The aim was to find the pressure for which the lattice parameter a of AlIn2N3 (Cmc2_1) equals 3.27 Å within 0.01 Å. All runs used PBE in GPAW. Calculations are available only at the following settings: 0, 5, 10 and 20 GPa.

We began at 5 GPa, which yields 3.36 Å.

It is known that pressure usually shortens the lattice parameters. As the value so far was too high, the search moved to 20 GPa, where the result was 3.27 Å.

The result is within the tolerance, so no further runs were required.